Which of 12 point defects in crystals that contain germanium has a substitution energy of 0.417 eV, within 0.060 eV? The substitution energy is calculated with PBEsol in CP2K, one candidate at a time.

Earlier calculations supply the change in volume per atom for all candidates, which are listed here.

| candidate | crystal structure | defect | change in volume (%) |
|---|---|---|---|
| Si2GeSn | Pmm2 | In-doped, cell of 24 atoms | 1.9 |
| Ge | Ia-3 | Al-doped, cell of 32 atoms | −0.3 |
| BaGeB2O6 | R-3 | S-doped, cell of 40 atoms | 3.0 |
| Si2Ge3Sn | P3m1 | Sb-doped, cell of 24 atoms | 2.4 |
| Ge3Sn | R3m | Sb-doped, +0.5% biaxial strain in the (0001) plane, cell of 28 atoms | 1.2 |
| SrLi2HfGe2 | P-62m | Bi-doped, cell of 36 atoms | 1.3 |
| Si4GeC3 | P-4m2 | P-doped, cell of 32 atoms | 3.6 |
| SiGe2Sn | R3m | Al-doped, cell of 28 atoms | −1.8 |
| Hf2Ge | I4/mcm | Si-doped, cell of 24 atoms | −0.6 |
| Pt3SiGe | Cmcm | Sn-doped, cell of 30 atoms | 1.3 |
| Si5GeC4 | Cm | B-doped, cell of 30 atoms | −2.4 |
| TiPdGe | P-62m | Sb-doped, cell of 27 atoms | 2.3 |

Earlier results for point defects in crystals that contain germanium show that those with a larger change in volume per atom mostly have a higher substitution energy, and this guides the choice. The first calculation, for Si-doped Hf2Ge, gives −0.336 eV. The value falls short, so the next candidate has a larger change in volume per atom: Sb-doped Ge3Sn (1.2 %), giving 0.580 eV. That lies above the target. Choosing a smaller change in volume per atom leads to Al-doped Ge, at −0.3 %, which gives 0.075 eV. Going by the results so far and the rule that guided the search, the wanted crystal should have a change in volume per atom between −0.3 % and 1.2 %. None of the untried candidates lies in that range, so the search ends here. The closest result came from Sb-doped Ge3Sn, with 0.580 eV.